Target: an ionisation energy of 5.46 eV for Al4SbAs3 (Cm), with a tolerance of 0.02 eV. The setting to vary is the thickness of a film with (010) faces, and the calculations use PBE in Quantum ESPRESSO 7.5. Only the settings 4.1, 6.2, 8.3 and 10.4 Å are available, so the search is limited to these values.

The search opens with a run at 6.2 Å, which gives 5.21 eV.
This falls short of the target. A second run at 10.4 Å shows how the value responds, giving 5.15 eV.
Wrong direction. Going to the other side, at 4.1 Å, gives 5.47 eV.
The value lies within the tolerance of the target, so no further runs are needed.